### How I found the strain along [010] under uniaxial stress for a chosen density in In7Au4Sb (Amm2)

At what strain along [010] under uniaxial stress does In7Au4Sb (Amm2) reach a density of 10.11 g/cm³, within 0.01 g/cm³? I worked it out with PBEsol calculations in VASP 6.6.1. Runs are only possible at -3, -1.5, 0, +1.5 and +3 %, so I'll stick to those.

My first run was at 0 %, which gives 10.02 g/cm³.

So far the value is too low. We know that stretching a crystal usually lowers its density, so the next setting I tried was −1.5 %. It gave 10.07 g/cm³.

Fitting a straight line to the last two points puts the target near −2.7 %, so I ran the closest available setting, −3 %, and got 10.11 g/cm³.

This is close enough to 10.11 g/cm³, so no further runs were needed.